At which strain along [010] under uniaxial stress does the mean nearest-neighbour distance of GaAlP2 (Cm) reach 2.3641 Å, within 0.0001 Å? I answer this with r2SCAN calculations in VASP 6.6.1. Available settings: -1.2, 0, +1.2 and +2.4 %. Calculations at other settings are not possible.

My first run is at 0 %. It gives 2.3617 Å.

Result so far: too low. It is known that stretching a crystal usually moves its atoms apart, which points to +2.4 %. That run gives 2.3641 Å.

That is within the tolerance, so the search ends here.